We want the pressure at which BaO (rock salt) has a maximum zone-centre phonon frequency without LO shift of 107.94 cm⁻¹, give or take 2.00 cm⁻¹. The runs below use PET-OMAD-S in UPET 0.3.1. Only the following settings are available for the runs: 0, 1.5, 3 and 6 GPa.

A first calculation at 6 GPa comes out at 123.28 cm⁻¹.

Too high on the first try, and that try was already at one end of the range. So the remaining candidates all lie on one side, and the next run uses 1.5 GPa, giving 96.88 cm⁻¹.

Fitting a straight line to the last two runs suggests 3.4 GPa. The closest setting on offer is 3 GPa, and the result is 107.59 cm⁻¹.

That meets the target within the tolerance, and the search ends here.

For reference, here are all the runs described above, in the order they were made:

\begin{tabular}{lr}
\hline
pressure (GPa) & max. phonon at Γ, no LO shift (cm⁻¹) \\
\hline
6 & 123.28 \\
1.5 & 96.88 \\
3 & 107.59 \\
\hline
\end{tabular}